Among 13 crystals that contain bismuth, we look for one whose formation energy equals -1.17 eV/atom, within 0.09 eV/atom, calculating one candidate after another with PBEsol in Quantum ESPRESSO.

For each candidate, earlier calculations supply the volume per atom, shown in the table that follows.

```
candidate     structure  volume per atom (Å³)
In2BiSbS4          C2/m                24.240
Li2PbBiN           P4mm                18.970
Ti2AlBiO6            R3                10.964
ScAlGaBiO6           R3                10.812
Bi2O3           P-42_1c                16.766
LiBiO3              R-3                12.472
LiBiSe3            R-3c                23.937
BaBiO3            Fm-3m                16.627
Sc4Bi3Sb          Pm-3m                25.765
Ag2Bi2TeSCl4       Amm2                25.496
ScBiO3              R32                13.836
Al2GaBi2P          Imm2                27.483
KSrNbBiO6         F-43m                14.445
```

Earlier results for crystals that contain bismuth show that those with a larger volume per atom mostly have a higher formation energy. This guides the choice of the next candidate. For the first candidate, Sc4Bi3Sb, the calculation yields a formation energy of -0.79 eV/atom. Too high, so we turn to LiBiSe3, whose volume per atom of 23.937 Å³ is smaller. It gives -0.24 eV/atom. With LiBiSe3, the result moves the wrong way despite the rule of thumb. Other factors besides the volume per atom matter, and the search goes on. To bring the result down toward the target, we choose a smaller volume per atom: Li2PbBiN with 18.970 Å³, giving -0.04 eV/atom. For Li2PbBiN, the rule of thumb fails: the result moves away from the target. The volume per atom is therefore only a rough guide, and we keep searching. To bring the result down toward the target, we choose a smaller volume per atom: Ti2AlBiO6 with 10.964 Å³, giving -2.45 eV/atom. We next calculate KSrNbBiO6, whose volume per atom of 14.445 Å³ lies nearest to the estimate of about 15.216 Å³ from a straight line through the last two results. It gives -2.16 eV/atom. This is too low, so the next candidate has a larger volume per atom: Bi2O3, at 16.766 Å³. It gives -1.20 eV/atom. This meets the target of -1.17 eV/atom, and the search stops after six runs.